I ask at which biaxial strain in the (001) plane the mean nearest-neighbour distance of Mg3ZnO4 (I4/mmm) reaches 2.0747 Å, within 0.0020 Å, and answer it with PBE calculations in VASP. For this question I am restricted to runs at 0, +1.2, +2.4 and +3.6 %.

The run at +2.4 % comes first and gives 2.0913 Å. Too high. To find the direction I need a second point, and at 0 % I obtain 2.1188 Å. A straight line through the last two runs reaches the target at about +3.8 %. The nearest setting available is +3.6 %, which gives 2.0751 Å. The result falls inside the tolerance, and I stop the search at this point.